## Ionisation energy of BP (wurtzite) as a function of thickness of a film with (10-10) faces

This search determines the thickness of a film with (10-10) faces that brings the ionisation energy of BP (wurtzite) to 5.12 eV (tolerance 0.01 eV). Each run is an LDA calculation in VASP 6.6.1. Before the property calculations, each structure was relaxed with PBE. Runs are available only at 8.3, 11.1, 13.9 and 16.6 Å.

The search starts at 13.9 Å, where the value is 5.16 eV. Since the result lies above the target and the direction of change is not yet known, a second run follows at 11.1 Å: 5.22 eV. The last step went the wrong way, so the next run is on the other side, at 16.6 Å. It gives 5.12 eV. This meets the target of 5.12 eV within the allowed deviation. No further runs are needed.